### Selection of a crystal by change in volume per atom from gallium-doped crystals that contain oxygen

The aim was to find which of 11 gallium-doped crystals that contain oxygen had a change in volume per atom of 1.75 %, within 0.10 %. The change in volume per atom was calculated for one candidate at a time with PBEsol in the unnamed code.

Values of distance to the site's neighbours for all candidates were available from earlier calculations and are tabulated below.

| candidate | crystal structure | defect | mean distance to neighbours (Å) |
|---|---|---|---|
| SrSiO3 | C2/c | Ga-doped, cell of 30 atoms | 1.8396 |
| La2Ti2O7 | Cmc2_1 | Ga-doped, cell of 44 atoms | 1.9635 |
| MgSnO2 | P2_1/m | Ga-doped, cell of 32 atoms | 1.9993 |
| Mg2TiGeO6 | R3 | Ga-doped, cell of 40 atoms | 2.0019 |
| Zn4SiSnO8 | I-4 | Ga-doped, cell of 28 atoms | 1.8792 |
| Ti2FeCuO6 | R3 | Ga-doped, cell of 40 atoms | 2.0122 |
| Cd2SnO4 | Pbam | Ga-doped, cell of 28 atoms | 2.1213 |
| SiGe3O8 | C2/m | Ga-doped, cell of 48 atoms | 1.9426 |
| CaCu2O3 | Pmmn | Ga-doped, cell of 48 atoms | 1.9422 |
| Sr2NbAlO6 | Fm-3m | Ga-doped, cell of 40 atoms | 1.9556 |
| Ti3Pb2O8 | C2/m | Ga-doped, cell of 26 atoms | 1.8556 |

Earlier data on gallium-doped crystals that contain oxygen linked a larger distance to the site's neighbours with a smaller change in volume per atom in most cases. This relation, limited to gallium-doped crystals that contain oxygen, directed the search.

The first calculation, for Ga-doped CaCu2O3, returned −0.46 %.

Too low. A smaller distance to the site's neighbours was sought, and Ga-doped SrSiO3, at 1.8396 Å, gave 1.70 %.

With this result inside the tolerance, the crystal was identified and no further candidates were examined. The search used two runs.